We want the strain along [11-20] under uniaxial stress at which WMo3Se4S4 (P3m1) has a minimum direct gap of 0.92 eV, within 0.01 eV. To find it, runs are made with vdW-DF in SIESTA 5.4.2. All structures had first been relaxed with PBE+D3(BJ), and the calculations were then done on them. Runs are possible at -3, -1.5, 0, +1.5 and +3 % and at no other settings.

We begin at -1.5 %, which gives 1.12 eV. This is above the target. With only one result, the direction is not yet known, so a second run at -3 % is needed. It yields 1.19 eV. Drawing a straight line through the last two results, we expect the target at about +2.8 %. The nearest setting we can use is +3 %. It gives 0.92 eV. This is within the tolerance of the target, and the search is complete.